### The pressure at which CaCO3 (R-3c) reaches a desired volume per atom

This search asks which pressure gives CaCO3 (R-3c) a volume per atom of 12.34 Å³, to within 0.20 Å³. Each step is a PET-OMat-S calculation in UPET. We can compute the crystal only at 0, 5, 10 and 20 GPa.

Starting at 0 GPa, we get 12.71 Å³. The current value is too high. It is known that pressure lowers the volume per atom, so the search shifts to 10 GPa and finds 11.36 Å³. A straight line through the last two runs reaches the target at about 2.7 GPa. The nearest available setting is 5 GPa, and it gives 11.95 Å³. Between 0 GPa and 5 GPa, which are adjacent settings, the result passes through 12.34 Å³ somewhere, but neither setting lands close enough. 0 GPa gets nearest, at 12.71 Å³. A straight-line estimate places the crossing at about 2.4 GPa.

Every run mentioned so far appears in the table below, listed in the order it took place.

```
pressure (GPa)  volume per atom (Å³)
0                              12.71
10                             11.36
5                              11.95
```